**The formation energy as a search criterion across crystals that contain boron**

We search 15 crystals that contain boron for a formation energy of -0.178 eV/atom. The tolerance is 0.030 eV/atom. Candidates are calculated one after the other with PBE+D3(BJ) in Quantum ESPRESSO 7.5. For each candidate, the volume per atom is known from earlier calculations. The values are as follows.

| candidate | volume per atom (Å³) |
|---|---|
| Al2B2AsPN2 (P-6m2) | 14.549 |
| AlBSb2 (P-3m1) | 21.855 |
| B6SbN5 (Amm2) | 10.423 |
| Al4B4As3PN4 (P-6m2) | 14.742 |
| B5Sb3N8 (P3m1) | 11.809 |
| B6AsN5 (Amm2) | 10.067 |
| B7SbN8 (Pmm2) | 10.049 |
| B6PN5 (P-6m2) | 10.157 |
| B2PN (Cm) | 9.559 |
| Al2GaBN4 (Cm) | 9.473 |
| Al2BAsN4 (Cm) | 9.463 |
| Al3B5N8 (P3m1) | 9.755 |
| B2AsN (Cmm2) | 13.751 |
| In2B4AsN5 (P3m1) | 11.507 |
| Al2GaB3P3N3 (P-62m) | 14.330 |

For crystals that contain boron, volume per atom and formation energy mostly rise together in earlier results. A larger volume per atom therefore suggests a higher formation energy. A first calculation, for Al2B2AsPN2, gives -0.291 eV/atom. Since the value is too low, we try Al4B4As3PN4. Its volume per atom of 14.742 Å³ is larger. The result is -0.235 eV/atom. Below the target, the search moves to a larger volume per atom and takes AlBSb2 (21.855 Å³). This gives 0.370 eV/atom. We report a negative result. Based on the data and the selection rule, the sought crystal should have a volume per atom from 14.742 Å³ to 21.855 Å³. The remaining candidates all lie outside this interval. Al4B4As3PN4 came closest, with -0.235 eV/atom.